# Determining the share of Pd replaced by Pt that yields a target density in Li2Pd3SN8 (R-3m)

The aim is to determine the share of Pd replaced by Pt at which the density of Li2Pd3SN8 (R-3m) reaches 7.3 g/cm³ to within 0.1 g/cm³. The question is addressed through calculations with PET-MAD-S 1.6 in UPET. Runs were possible at 0, 33.3, 66.7 and 100 % only, and the discussion below is confined to these settings.

The search begins at 0 %, where the result is 5.4 g/cm³.

An extreme setting was chosen for the first run, and the result falls short of the target. Consequently the search is confined to one side of the range. The next run, at 66.7 %, returns 7.3 g/cm³.

This is sufficiently close to the target value of 7.3 g/cm³, and the search ends here.